The share of Rh replaced by Co at which the net spin moment per atom of Rh (fcc) equals 1.50 μB within 0.04 μB is sought. Calculations are carried out with PBE in GPAW 26.7.0. The available settings are limited to 25, 50, 75 and 100 %, and no runs are possible at other values.

Starting at 100 %, the first result is 1.63 μB. With the first run made at a limit of the range and its value too high, settings on only one side are left for consideration. 50 % is selected next. The result is 1.07 μB. Since the results at 50 % and 100 % bracket the target, a run at 75 % is carried out next and yields 1.50 μB. This result is accepted as within the tolerance, and the search is concluded.